This study identifies, by calculation, the strain along [11-20] under uniaxial stress required for the transverse strain of Cu2AgSb (P3m1) to equal −0.41 % within 0.08 %. All runs use PBE as implemented in VASP 6.6.1. No settings other than -1.5, -0.75, +0.75 and +1.5 % were included in the calculations.

The first calculation, at −1.5 %, gives 0.74 %. The present value is too high. Because a crystal that is stretched in one direction usually shrinks across it, the appropriate next setting is −0.75 %, and this yields 0.35 %. From a linear estimate through the last two points, the target should lie at roughly +0.71 %. At +0.75 %, the closest available setting, we obtain −0.38 %. This value meets the target within the tolerance, and no further calculations are required.